Searching films that contain fluorine for a given ionisation energy

The question: which of 9 films that contain fluorine has an ionisation energy of 7.152 eV, within 0.080 eV? We calculate the ionisation energy with LDA in GPAW 26.7.0, one candidate at a time. Earlier calculations give us the band gap of every candidate, listed below.

| candidate | crystal structure | film | band gap (eV) |
|---|---|---|---|
| Cs2ZrF6(10-10) | P-3m1 | 5.4 Å | 6.64 |
| ZnCdPF(11-20) | P-6m2 | 8.1 Å | 0.87 |
| BaCuTeF(100) | P4/nmm | 8.6 Å | 1.30 |
| RbAgF2(001) | – | 11 Å, Ag at the surface | 1.63 |
| SnF2(111) | fluorite | 16.7 Å | 3.01 |
| SrF2(110) | fluorite | 8.0 Å | 5.76 |
| NaBiF4(11-20) | R-3m | 8.0 Å | 4.26 |
| RbKF2(001) | – | 11 Å, K at the surface | 5.38 |
| MgZnF4(100) | Cmmm | 12.9 Å | 4.47 |

Earlier results give a guide for films that contain fluorine: when the band gap is larger, the ionisation energy is mostly higher as well.

We begin with SnF2(111), which gives 5.613 eV.

Below the target, so we choose RbKF2(001), whose band gap of 5.38 eV is larger, and obtain 6.475 eV.

The value is too low. Going to a larger band gap, the next candidate is Cs2ZrF6(10-10) at 6.64 eV, giving 7.490 eV.

A straight line through the last two results puts the target at a band gap of about 6.22 eV. Of those left, SrF2(110) comes nearest (5.76 eV), and it gives 6.888 eV.

Let's close this search. Our rule and the runs so far tell us the right crystal should sit between 5.76 eV and 6.64 eV in band gap. There is no remaining candidate in that interval. Of everything we computed, SrF2(110) came closest, with 6.888 eV.